We searched for the pressure that brought the mean nearest-neighbour distance of Al4Te2SeS (P3m1) to 2.444 Å, to within 0.004 Å, using PBE+D3(BJ) calculations in the unnamed code. Only a fixed set of settings was available for the simulations: 0, 2, 4 and 8 GPa.

A first calculation at 0 GPa yielded 2.517 Å. The value so far was too high. Since pressure usually brings the atoms closer together, the next run used 4 GPa, which gave 2.475 Å. A straight line through the last two runs reached the target at about 7.0 GPa. The nearest available setting was 8 GPa, which gave 2.442 Å. With that, the target of 2.444 Å was met, and the search stopped.